Screening of crystals that contain selenium for a chosen Grüneisen parameter

The aim is to identify, among 11 crystals that contain selenium, one with a Grüneisen parameter of 1.531 (within 0.040), calculating candidates one after another with PBEsol in VASP. The shear modulus of each candidate, known from earlier calculations, is listed in the following table.

```
candidate             shear modulus (GPa)
ZnCd3Se4 (P-43m)                    18.07
MgZn3Se4 (P-43m)                    23.85
Ba4Se3S (Pm-3m)                     23.56
Zn2HgSe2S (I-4m2)                   23.44
Zn2TeSe (P-4m2)                     25.18
KNaSe (half-Heusler)                 7.85
TlBiTeSe (C2/m)                     21.29
MgHgSe2 (R3m)                       14.29
MgZnSe2 (R3m)                       19.94
Zn2HgTeSe2 (P3m1)                   20.66
Fe2Se3S (Pm)                       108.18
```

Among crystals that contain selenium, a higher shear modulus has mostly gone with a larger Grüneisen parameter in earlier results, and the choice of candidates follows this trend. The first candidate is MgZnSe2, with a calculated Grüneisen parameter of 0.644. Since the value falls short, a candidate with a higher shear modulus comes next. That is Fe2Se3S (108.18 GPa), which gives 1.507. This matches 1.531 within the tolerance, and the search ends with this crystal.